The density of BaSrTi2O6 (Fm-3m) should come to 5.333 g/cm³, within 0.010 g/cm³. I searched for the biaxial strain in the (111) plane that does this, using MACE-MPA-0 in MACE. The calculations can only be done at -1.5, -0.75, 0, +0.75 and +1.5 %, so those are the values to pick from.

At 0 %, the result was 5.449 g/cm³.

The value so far is too high. We know that stretching a crystal usually lowers its density. So I tried +0.75 % next. It gives 5.391 g/cm³.

A straight line through the two latest results hits the target near +1.50 %. The nearest setting is +1.5 %, and there the result was 5.333 g/cm³.

This lies within the tolerance of the target. The search took three runs.